The target is a Young's modulus of 64.62 GPa, within 10.00 GPa, among 9 crystals of three elements. Each candidate is calculated in turn with PET-OMat-S, using UPET.

Each candidate's volume per atom, taken from earlier calculations, is shown in the following table.

```json
[
  {"candidate": "OsAsP", "structure": "P2_12_12", "volume per atom (Å³)": 16.22},
  {"candidate": "CoIrW", "structure": "Imma", "volume per atom (Å³)": 13.81},
  {"candidate": "CoAgAs4", "structure": "P2_1/c", "volume per atom (Å³)": 17.99},
  {"candidate": "LuTlTe2", "structure": "R-3m", "volume per atom (Å³)": 34.26},
  {"candidate": "Pd5Pt3W4", "structure": "C2", "volume per atom (Å³)": 15.27},
  {"candidate": "InAgO2", "structure": "R-3m", "volume per atom (Å³)": 15.38},
  {"candidate": "Na8SeS3", "structure": "Pm-3m", "volume per atom (Å³)": 24.39},
  {"candidate": "Fe2CoNi", "structure": "P2/m", "volume per atom (Å³)": 11.34},
  {"candidate": "Mn3Fe3Pt2", "structure": "P-4m2", "volume per atom (Å³)": 12.94}
]
```

Among crystals of three elements, a larger volume per atom has mostly gone with a lower Young's modulus in earlier results, and the search uses this to choose.

For Fe2CoNi, the first candidate, the calculation gives 171.55 GPa. Since the result exceeds the target, CoAgAs4 follows, its volume per atom being larger at 17.99 Å³. The result is 111.25 GPa. A straight line through the last two results puts the target at a volume per atom of about 23.13 Å³. Of the remaining candidates, Na8SeS3 comes nearest (24.39 Å³) and gives 35.29 GPa. No match was found. Judging by the results gathered and the rule used to steer the search, the expected volume per atom lies between 17.99 Å³ and 24.39 Å³, but none of the candidates not yet tried falls within it. Of the crystals computed, Na8SeS3 came closest, at 35.29 GPa.